Objective: identify which of 10 crystals that contain manganese has a maximum atomic spin moment of 1.62 μB, within 0.10 μB. The maximum atomic spin moment is calculated for one candidate at a time with MS2 in GPAW 26.7.0. Structures used in these calculations had been relaxed with PBE. The candidates and their density of states near the Fermi level, as obtained in earlier calculations:

| candidate | DOS within 0.2 eV of the Fermi level (states/eV per atom) |
|---|---|
| MnNi2Ge (Heusler) | 0.59 |
| MnAuP (P-62m) | 0.59 |
| MnWB8 (P2/m) | 0.10 |
| MnP (Pnma) | 0.44 |
| MnCrB8 (P2/m) | 0.09 |
| LaMn2Si2 (I4/mmm) | 0.56 |
| MnNiP (P-62m) | 0.56 |
| Mn2AlB2 (Cmmm) | 0.36 |
| MnRh (CsCl type) | 0.69 |
| MnFe (CsCl type) | 0.86 |

Selection rule, valid for crystals that contain manganese: a higher density of states near the Fermi level mostly indicates a larger maximum atomic spin moment, according to earlier results.

1. For MnWB8, the first crystal calculated, the maximum atomic spin moment comes out as 0.63 μB.
2. Below target. Selecting a higher density of states near the Fermi level: Mn2AlB2, density of states near the Fermi level 0.36 states/eV per atom, result 0.00 μB.
3. For Mn2AlB2, the deviation from the target increased, against the expected tendency. This shows that density of states near the Fermi level is not the only factor. The search proceeds. Since the value falls short of the target, the search moves to a higher density of states near the Fermi level. MnRh, at 0.69 states/eV per atom, gives 3.52 μB.
4. Above target. Selecting a lower density of states near the Fermi level: MnP, density of states near the Fermi level 0.44 states/eV per atom, result 1.57 μB.

This is the crystal that was looked for. No further candidates are examined.